We want to find the strain along [11-20] under uniaxial stress at which Si5SnC6 (P3m1) has a transverse strain of -0.638 %, to within 0.060 %, using GFN1-xTB calculations in tblite. Calculations are available only at the following settings: -3, -1.5, +1.5 and +3 %.

Starting at +1.5 %, the result is -0.324 %.

With the result too high, we can rely on a simple physical fact: a crystal that is stretched in one direction usually shrinks across it. The setting that this suggests next is +3 %, and it gives -0.644 %.

With that, the target is met within the tolerance, and the search ends.